Share of Ge replaced by C and the mean nearest-neighbour distance of SiGe (zinc blende)

Task: find the share of Ge replaced by C at which SiGe (zinc blende) has a mean nearest-neighbour distance of 2.414 Å (tolerance 0.030 Å). Method: SCAN, in VASP 6.6.1. The admissible settings are 0, 25, 50, 75 and 100 %, and no others.

Starting at 75 %: 1.992 Å.

The value is too low. One run does not give the direction, so a second run follows at 25 %: 2.147 Å.

Since the last step did not go far enough, the next run is further on, at 0 %. Result: 2.394 Å.

The result lies within the tolerance around the target 2.414 Å. The search stops after three runs.